Finding the pressure that gives Si2CO6 (C2) a target band gap

The task is to find the pressure at which Si2CO6 (C2) has a band gap of 6.57 eV, to within 0.02 eV. The band gap is calculated with PBE in GPAW. The geometry of each crystal was taken from a previous relaxation with PBEsol. Only the settings 0, 2.5, 5 and 10 GPa are available for the runs, so the answer has to be one of these.

The search begins with a run at 0 GPa, which gives 6.31 eV. Next comes 5 GPa, which gives 6.58 eV. It is chosen because the first run, made at the extreme setting, gave a value that was too low, so only settings on the opposite side are left to try. Since this value lies within the tolerance, no further run is needed. If we interpolate between the runs, exactly 6.57 eV corresponds to about 4.81 GPa.